## Finding the strain along [100] under uniaxial stress that gives MgPbS2 (Pmmn) the wanted mean nearest-neighbour distance

Here's the question: at which strain along [100] under uniaxial stress does the mean nearest-neighbour distance of MgPbS2 (Pmmn) reach 2.672 Å, to within 0.001 Å? We answer it with MACE-MPA-0 calculations in MACE 0.3.16. Here the choice is fixed in advance: a run is possible at -2, -1, 0, +1 and +2 % and at no other setting.

Starting with 0 %, the result is 2.684 Å.

Here is the reasoning. The value is too high, and stretching a crystal usually moves its atoms apart. Following that, we pick -1 % and get 2.678 Å.

A linear estimate from the last two runs points to about -2.0 %. Taking the nearest available setting, -2 %, we get 2.671 Å.

Here the result is inside the tolerance, and the search is done after three runs.